### Solving for strain along [001] under uniaxial stress: the Fermi velocity of AlRu (CsCl type)

The task: find the strain along [001] under uniaxial stress at which AlRu (CsCl type) has a Fermi velocity of 5.446 ×10⁵ m/s, to within 0.004 ×10⁵ m/s. We compute with PBE in CP2K 2026.2. Runs are possible at -1.6, -0.8, 0, +0.8 and +1.6 %, and at no other setting.

We start at 0 % and obtain 5.500 ×10⁵ m/s. This exceeds the target, and one point cannot tell the direction. A second run at +1.6 % gives 5.445 ×10⁵ m/s.

We accept this result, since it falls within the tolerance around the target 5.446 ×10⁵ m/s. The search ends after two runs. If we interpolate between the runs, the value reaches exactly 5.446 ×10⁵ m/s at about +1.571 %.